We look for a crystal with a Young's modulus of 137.58 GPa, give or take 5.00 GPa, among 15 crystals that contain magnesium. The Young's modulus is computed for one candidate after another, with MACE-MPA-0 in MACE.

Below is the mean nearest-neighbour distance of each candidate, as found in earlier calculations.

\begin{tabular}{lrr}
\hline
candidate & structure & mean nearest-neighbour distance (Å) \\
\hline
MgZn3F8 & Immm & 2.04 \\
Mg4CoNi & C222 & 2.65 \\
MgPbO3 & cubic perovskite & 2.26 \\
MgSiAs2 & R-3m & 2.60 \\
MgSc2ZrO6 & P2\_1/c & 2.06 \\
Li4Mg2SiGeO8 & Pm & 1.82 \\
MgAlAu & half-Heusler & 2.70 \\
Mg3GeO4 & Cmmm & 2.16 \\
MgZn5Se6 & R3 & 2.50 \\
Mg12In2CdAg & I4/mmm & 3.10 \\
Mg2SiGeO6 & Cc & 1.76 \\
MgBi2O6 & Pmn2\_1 & 2.12 \\
KMgHBr2 & Pmmm & 2.56 \\
Mg2ZnCdW4O16 & C2 & 1.93 \\
Mg3CdTe3Se & Pmm2 & 2.72 \\
\hline
\end{tabular}

Earlier results for crystals that contain magnesium show that those with a larger mean nearest-neighbour distance mostly have a lower Young's modulus, which helps choose where to look next. Our first calculation is for Mg2SiGeO6 and gives 166.59 GPa. Being too high, this points towards a larger mean nearest-neighbour distance. The candidate Mg2ZnCdW4O16, with a mean nearest-neighbour distance of 1.93 Å, gives 136.54 GPa. So this is the one, and no further candidates need checking.